The question is which of 9 crystals that contain cobalt has a mean nearest-neighbour distance of 2.487 Å, within 0.008 Å. The mean nearest-neighbour distance is calculated for one candidate at a time with PBE in VASP. The table below gives the known mean atomic mass of every candidate.

| candidate | structure | mean atomic mass (u) |
|---|---|---|
| HfCoSi2 | Pmma | 73 |
| AlCoMo2 | F-43m | 69 |
| TiCo2SnO6 | R3 | 38 |
| CoRu7 | Pmmm | 96 |
| MnCoNi6 | C2/m | 58 |
| Fe2CoPt | R3m | 91 |
| Lu2Ga8Co | P4/mmm | 88 |
| TiTaNb2Co8 | P3m1 | 74 |
| AlCoAgIr | F-43m | 97 |

The candidates were chosen with the help of a trend seen in earlier results for crystals that contain cobalt: where the mean atomic mass is higher, the mean nearest-neighbour distance is mostly larger as well. First, Lu2Ga8Co is tried, giving 2.738 Å. The value lies above the target, and a candidate with a lower mean atomic mass is taken: AlCoMo2 (69 u), which gives 2.638 Å. Following a straight line through the last two results, a mean atomic mass of about 40 u should fit. TiCo2SnO6, with 38 u, is the nearest remaining and gives 1.983 Å. The linear estimate from the last two results is a mean atomic mass of about 62 u. The remaining candidate nearest to that is MnCoNi6, at 58 u, and it gave 2.485 Å. The search is complete at this point. The crystal sought is this one, found after four runs.